Target: an electron affinity of 3.39 eV ± 0.02 eV for Zn2SeS (P3m1). Setting varied: thickness of a film with (11-20) faces. Method: LDA, run in GPAW. Runs are possible only at the following settings: 3.8, 5.8, 7.7 and 9.6 Å.

At 5.8 Å the first run gives 3.76 eV. Too high. With one run the direction is unknown, so a second run is made at 3.8 Å. It gives 3.40 eV. This matches the target of 3.39 eV within the tolerance, so the search ends after two runs.